The aim of this numerical experiment is to find, among 11 crystals of space group Cm that contain sulfur, one whose band gap is 0.174 eV within 0.040 eV. The band gap is calculated with PBE+D3 in SIESTA 5.4.2, one candidate at a time. The following table lists the mean nearest-neighbour distance of each candidate, as known from earlier calculations.

| candidate | mean nearest-neighbour distance (Å) |
|---|---|
| In3Sb3SeS8 | 2.6594 |
| Sb4SeS5 | 2.7501 |
| Mg3HgTeS3 | 2.5205 |
| BiSbTe2S | 2.9562 |
| In3Sb3Te2SeS6 | 2.7231 |
| Sn4Se3S5 | 2.6569 |
| Cd3HgTeS3 | 2.5806 |
| Ga7InSe4S4 | 2.4351 |
| Bi2Sb2Te4SeS | 2.9986 |
| Cd4SeS3 | 2.5567 |
| Ga2In2Se3S | 2.5559 |

Since earlier results for crystals of space group Cm that contain sulfur show a smaller band gap mostly accompanying a larger mean nearest-neighbour distance, this relation serves as a guide in the search.

1. The calculation for BiSbTe2S, the first candidate, yields 0.247 eV.
2. To bring the value down toward the target, a crystal with a larger mean nearest-neighbour distance is chosen next: Bi2Sb2Te4SeS, at 2.9986 Å, which gives 0.178 eV.

Since the value falls inside the tolerance, the search ends here with this crystal as the one sought.